### Maximum zone-centre vibration frequency of CdS (zinc blende) as a function of share of S replaced by Te

We look for the share of S replaced by Te at which CdS (zinc blende) has a maximum zone-centre vibration frequency of 253 cm⁻¹. A deviation of up to 5 cm⁻¹ is accepted. Each run is a PBEsol calculation with GPAW 26.7.0. Only the settings 0, 25, 50, 75 and 100 % are available for runs.

The first run, at 100 %, gives 149 cm⁻¹. Run one sat at the edge of the available settings. The value it gave was too low. So the search can only move one way from here. Next up is 50 %, which gives 254 cm⁻¹. This matches 253 cm⁻¹ within the tolerance. No further runs are needed. Interpolated between the runs, the setting for exactly 253 cm⁻¹ is about 50.5 %.